**Elastic constant C11 among crystals that contain aluminium**

Our aim was to find a candidate among 12 crystals that contain aluminium with an elastic constant C11 within 10.00 GPa of 154.81 GPa. The calculations were done one crystal at a time in VASP with LDA. The table below lists the formation energy of each candidate, taken from earlier calculations.

```
candidate   structure  formation energy (eV/atom)
Sc3AlC          Pm-3m                       -0.63
Al2CS            P3m1                       -0.51
AlGa2N3          P3m1                       -1.12
AlIr        CsCl type                       -0.97
ScAl4GaN6        P3m1                       -1.57
Al3NiPd          P3m1                       -0.72
AlAgO2           R-3m                       -2.33
YSc2AlN4          R3m                       -1.97
Al3Ga3As5P       P3m1                       -0.41
AlGa4As3P2        R3m                       -0.38
Al3SbP2          P3m1                       -0.37
ScAlBi2O6          R3                       -2.62
```

Previous results for crystals that contain aluminium suggest that the formation energy and the elastic constant C11 tend to move in opposite directions: a higher formation energy mostly means a lower elastic constant C11. We let this guide our choice. First we calculated AlGa2N3: 396.12 GPa. The value is above the target, so we picked Al3SbP2, which has a higher formation energy (-0.37 eV/atom). Its result is 133.50 GPa. A straight line through the last two results puts the target at a formation energy of about -0.43 eV/atom. Of the candidates left, Al3Ga3As5P comes nearest (-0.41 eV/atom), and it gives 145.57 GPa. This crystal fits the target of 154.81 GPa, and the search ends after three runs.